This search asks which of 9 crystals of space group Cm reaches a formation energy of -2.55 eV/atom, with a tolerance of 0.10 eV/atom. The calculations use SevenNet-0 in SevenNet and treat the candidates one by one. Before we start, it helps to look at what earlier calculations tell us. The following table gives the volume per atom for each candidate.

| candidate | volume per atom (Å³) |
|---|---|
| GeSnTeSe | 29.085 |
| HfNb2GeO8 | 15.031 |
| W2MoSi5Ge | 13.969 |
| AlGa5Sb5P | 28.444 |
| Hf3GeO8 | 13.424 |
| AlGa5Sb5As | 29.006 |
| GePb4C3 | 21.686 |
| AlGa5Sb5N | 27.210 |
| MgCd4Se2S3 | 21.526 |

We can let earlier results guide the search. Among crystals of space group Cm, those with a larger volume per atom have mostly also shown a higher formation energy.

A first calculation for AlGa5Sb5P gives -0.17 eV/atom.

Since the result is too high, the next candidate should have a smaller volume per atom. HfNb2GeO8, at 15.031 Å³, gives -2.52 eV/atom.

This crystal therefore meets the target of -2.55 eV/atom within the tolerance, and the search stops after two runs.